# The electron affinity of films that contain aluminium and the closest match to a target

An electron affinity of 4.87 eV, within 0.08 eV, is the target for a search among 13 films that contain aluminium. The calculations use MS2 in VASP, one candidate after another. The geometries used here had been relaxed with PBEsol.

The following table lists the band gap for every candidate, taken from earlier calculations.

| candidate | crystal structure | film | band gap (eV) |
|---|---|---|---|
| Al2SbAs(11-20) | P3m1 | 10.4 Å | 1.277 |
| AlAs(110) | zinc blende | 10.0 Å | 1.042 |
| Al3In2As5(100) | Imm2 | 6.2 Å | 0.523 |
| AlBN2(11-20) | P3m1 | 5.7 Å | 2.526 |
| AlBBiAs(11-20) | R3m | 7.9 Å | 0.697 |
| AlGa4AsP4(100) | Imm2 | 5.8 Å | 0.462 |
| AlIn2SbAs2(11-20) | P3m1 | 8.7 Å | 1.151 |
| AlGaInP3(11-20) | P3m1 | 7.9 Å | 1.585 |
| Al2In3As4N(010) | R3m | 8.1 Å | 0.920 |
| InAlSb2(11-20) | R3m | 4.5 Å | 1.439 |
| Sc3AlInN5(110) | I4mm | 4.5 Å | 0.890 |
| ScAlN2(10-10) | R-3m | 5.3 Å | 0.464 |
| AlIn4AsP4(11-20) | R3m | 8.3 Å | 1.502 |

Earlier results for films that contain aluminium show that those with a larger band gap mostly have a smaller electron affinity. This guides the choice among the candidates.

The search starts with AlBBiAs(11-20), which gives 4.14 eV.

This is too low, so the next candidate has a smaller band gap: AlGa4AsP4(100), at 0.462 eV. It gives 5.04 eV.

A straight line through the two latest results gives about 0.506 eV for the band gap. The nearest candidate left, Al3In2As5(100) at 0.523 eV, gives 4.85 eV.

The result lies within the tolerance, so this crystal is the one sought. The search took three runs.